### Screening crystals of space group P4/mmm for a target maximum zone-centre phonon frequency without LO shift

The search covers 9 crystals of space group P4/mmm, with the goal of a maximum zone-centre phonon frequency without LO shift of 900 cm⁻¹ within 20 cm⁻¹. One candidate at a time is calculated with PET-OMat-S, run in UPET.

The mean atomic mass of each candidate is known beforehand and appears in the table below.

```
candidate	mean atomic mass (u)
TiAl4Ag2Mo	58
Ba2TaInO6	67
BaTi2PbS6	63
MoTeO6	40
ZrPbSeO2	82
Ru2SnPbO6	62
TiNiSi2	41
Y2CdPdSn4	109
Ga5PtW2	114
```

In earlier results for crystals of space group P4/mmm, candidates with a higher mean atomic mass have mostly had a lower maximum zone-centre phonon frequency without LO shift. This is used here to narrow the choice.

We begin with ZrPbSeO2, for which the calculation gives 380 cm⁻¹. Since the last result is too low, TiNiSi2 is chosen next for its lower mean atomic mass of 41 u. The calculation gives 392 cm⁻¹. The value is below the target. The next candidate therefore has a lower mean atomic mass: MoTeO6, at 40 u, gives 891 cm⁻¹. This crystal is therefore the one that was looked for, and the search ends here.